Finding the pressure at which Ag2Se (Pn-3m) reaches a target band gap

Which pressure gives Ag2Se (Pn-3m) a band gap of 3.401 eV? We accept results within 0.005 eV. The calculations use GPAW with PBE0@PBE. The crystal structures were relaxed beforehand with LDA. Only a fixed set of settings can be used. These are 0, 0.5, 1 and 1.5 GPa.

We start at 0 GPa. The result is 3.335 eV. The first setting lies at the end of the range. Its value is too low. So the search continues on the one side that is left, with 0.5 GPa. This gives 3.363 eV. We draw a straight line through the last two results. It meets the target near 1.18 GPa. We run at 1 GPa, the closest setting, and get 3.391 eV. We moved the right way but not far enough. At 1.5 GPa we get 3.418 eV. The search ends without a match. The settings 1 GPa and 1.5 GPa are next to each other, and 3.401 eV lies between their results. Both miss the tolerance. 1 GPa comes closest, at 3.391 eV. Linear interpolation between the two gives about 1.19 GPa.